The question is at which strain along [001] under uniaxial stress the volume per atom of SiBr4 (P2_1/c) comes to 33.34 Å³, within 0.02 Å³. It is settled by PET-MAD-S 1.6+D3(BJ) calculations run in UPET. Possible settings: -1.5, -0.75, 0, +0.75 and +1.5 % only.

The first run, at -1.5 %, gives 32.99 Å³. Next run: 0 %, chosen because the value is too low and stretching a crystal usually gives it more volume. It gives 33.22 Å³. Drawing a straight line through the last two results puts the target near +0.78 %. Next run at +0.75 %, the nearest available, gives 33.34 Å³. This is within the tolerance, so the search ends.